We want the biaxial strain in the (001) plane at which the mean nearest-neighbour distance of GaAlP2 (P-4m2) reaches 2.419 Å, within 0.001 Å. revPBE calculations in GPAW answer this. We can run the calculation only at -1, 0, +1 and +2 %.

We begin with 0 %. This gives 2.401 Å. Our current result is too low. Because stretching a crystal usually moves its atoms apart, we choose +2 % next. That run gives 2.418 Å. This is close enough. We end the search here.